Finding the pressure at which Sc2AlP3 (P-6m2) has the required density

This section looks for the pressure at which the density of Sc2AlP3 (P-6m2) is 3.320 g/cm³, within 0.010 g/cm³. All runs use r2SCAN in GPAW 26.7.0. Calculations can be carried out only at the following settings: 0, 2.5, 5, 7.5 and 10 GPa.

At 0 GPa, the first run gives 3.167 g/cm³. Physically, pressure raises the density. The value so far being too low, the next run uses 5 GPa and produces 3.315 g/cm³. Here the result falls within the tolerance, which concludes the search.